At which biaxial strain in the (100) plane does Si2SnO6 (C2) have an in-plane stress of 1.521 GPa? A deviation of up to 0.200 GPa is accepted. The search uses revPBE+D3(BJ) calculations run in CP2K. Runs are possible only at the following settings: -2.4, -1.2, +1.2 and +2.4 %.

At -1.2 %, the first run gives -0.860 GPa.

Status: the value is too low. Known relation: more stretching needs more tensile stress. Next setting: +2.4 %. Result: 1.478 GPa. This matches the target of 1.521 GPa closely enough. The search ends.